**Determination of the biaxial strain in the (0001) plane that yields a prescribed in-plane stress in BaTiO3 (R3m)**

The biaxial strain in the (0001) plane at which the in-plane stress of BaTiO3 (R3m) reaches -6.72 GPa, within 1.00 GPa, is sought here by calculations with PBE in VASP. The settings considered here are restricted to -3, -1.5, +1.5 and +3 %.

Starting at +1.5 %, the calculation gives 3.78 GPa.

It is known that more stretching needs more tensile stress. With the current value too high, the calculation was therefore repeated at -1.5 %, which yielded -4.55 GPa.

Since the target was approached but not reached, the setting is moved further, to -3 %, resulting in -9.95 GPa.

No setting was found that meets the target. The results for -3 % and -1.5 %, which are adjacent, enclose -6.72 GPa, yet both lie outside the tolerance. The nearest value, -4.55 GPa, is obtained with -1.5 %, and a straight line between the two results reaches the target at roughly -2.1 %.